Screening crystals that contain zirconium by maximum zone-centre phonon frequency without LO shift

Search among 15 crystals that contain zirconium for a maximum zone-centre phonon frequency without LO shift of 889 cm⁻¹, within 20 cm⁻¹. Each candidate is calculated separately with MACE-MPA-0, using MACE 0.3.16. From earlier calculations, the mean nearest-neighbour distance of every candidate is known. The values are:

```
candidate	structure	mean nearest-neighbour distance (Å)
SrCaZr2O6	Pmm2	2.15
Zr2HfTiSi4	Pm	2.55
BaZr2SnO6	Amm2	2.16
ZrVN2	P4/mmm	2.20
ZrHf5N6	C2/m	2.25
Ca3ZrTi2O9	P4/mmm	2.11
Zr3Ge3N8	R3	1.91
BaSrZrRuO6	Pmmm	2.21
ZrSi2GeN4O2	P1	1.73
ZrNbO4	P2_1	2.09
NaLaZr2O6	I-42m	2.20
Ba4Zr5PbO15	P4/mmm	2.30
ZrHfSn2O6	Fm-3m	2.25
ZrZnSeO2	P4/mmm	2.34
Zr3Mn3Sn2	P-6m2	2.91
```

In earlier results for crystals that contain zirconium, the mean nearest-neighbour distance and the maximum zone-centre phonon frequency without LO shift mostly move in opposite directions: a larger mean nearest-neighbour distance, a lower maximum zone-centre phonon frequency without LO shift. This trend guides the search among the candidates. The first candidate is ZrVN2. Its maximum zone-centre phonon frequency without LO shift comes out at 481 cm⁻¹. The last result is too low, so the next candidate has a smaller mean nearest-neighbour distance: ZrSi2GeN4O2, with 1.73 Å. It gives 887 cm⁻¹. The result is within the tolerance, so this is the crystal that was looked for.